For BiTeCl (P6_3mc), we need the biaxial strain in the (0001) plane at which its minimum direct gap comes to 1.021 eV within 0.010 eV. We find it with LDA runs in GPAW 26.7.0. Prior to these calculations, each structure was relaxed using PBE+D3(BJ). Only the settings -0.8, 0, +0.8 and +1.6 % are available for runs.

Starting at 0 %, the calculation yields 1.080 eV. That is too high, and one run does not show which way to go, so a second run follows at +0.8 %. It gives 1.020 eV. That is close enough to the target of 1.021 eV, and the search stops here. Exactly 1.021 eV should lie near +0.787 %, by interpolation between the runs.